The question was at which share of Ge replaced by C the maximum zone-centre vibration frequency of Si8Ge3Sn (Cm) comes to 997.6 cm⁻¹, within 30.0 cm⁻¹. I answered it by calculations with PET-OMat-S in UPET. Runs are possible only at the following settings: 0, 33.3, 66.7 and 100 %.

A first run at 0 % gave a value of 479.8 cm⁻¹.

33.3 % was tried next, because the first run, made at the end of the range of settings, gave a value that was too low and left candidates on one side only. It gave 654.0 cm⁻¹.

The last two runs, joined by a straight line, suggest about 99 %. At 100 %, the nearest setting available, the result was 994.0 cm⁻¹.

As this is within the tolerance, no further runs were needed. The search took three runs in total.